Which of 8 crystals that contain boron has a minimum direct gap of 4.12 eV, to within 0.10 eV? To answer this, the minimum direct gap is calculated for one candidate at a time, with PBE in Quantum ESPRESSO.

For each candidate, the formation energy is already known from previous calculations. These values are collected below.

| candidate | formation energy (eV/atom) |
|---|---|
| BAsO4 (I-4) | -1.6165 |
| Sc4BN5 (C2/m) | -1.1278 |
| Na7LiB4O10 (P1) | -2.0966 |
| GaB3P4 (P-43m) | -0.2049 |
| Al3BN4 (P-43m) | -1.1248 |
| AlAgB4C4 (P2/m) | 0.0522 |
| ScBO3 (R-3c) | -3.0235 |
| CuBF4 (Cmcm) | -2.1845 |

Since earlier results for crystals that contain boron show the minimum direct gap mostly to be smaller when the formation energy is higher, the candidates are chosen with this in mind.

Starting with GaB3P4, we obtain a minimum direct gap of 0.40 eV. The result is below the target. We therefore move to a lower formation energy and take CuBF4 (-2.1845 eV/atom), which gives 2.21 eV. Since the value falls short of the target, the next candidate should have a lower formation energy. This is ScBO3, at -3.0235 eV/atom, which yields 4.17 eV. That matches the target, 4.12 eV, and the search ends here.